**Which crystal to pick among crystals of space group Imma that contain sulfur for a target shear modulus**

The goal here is to find, among 9 crystals of space group Imma that contain sulfur, one with a shear modulus of 40.18 GPa, within 0.40 GPa. Candidates were calculated one after another with PET-OMat-S in UPET 0.3.1.

Earlier calculations give the following values of formation energy for the candidates.

| candidate | formation energy (eV/atom) |
|---|---|
| CaTi2S4 | -1.40 |
| WSnS4 | -0.43 |
| PdReS4 | -0.20 |
| TiSnS4 | -0.77 |
| HfSnS4 | -0.93 |
| Mg4TeSeS2 | -1.16 |
| GeSeS | -0.15 |
| CrAlCdS4 | -0.84 |
| PdWS4 | -0.29 |

Within crystals of space group Imma that contain sulfur, the formation energy and the shear modulus have mostly moved in opposite directions in earlier results: a higher formation energy, a lower shear modulus. That helps decide where to look. A first calculation for WSnS4 yields a shear modulus of 23.24 GPa. Too low, so we looked for a lower formation energy. The choice is Mg4TeSeS2, whose formation energy is -1.16 eV/atom, and the result is 39.99 GPa. So this is the crystal we were after, and no further candidates need checking.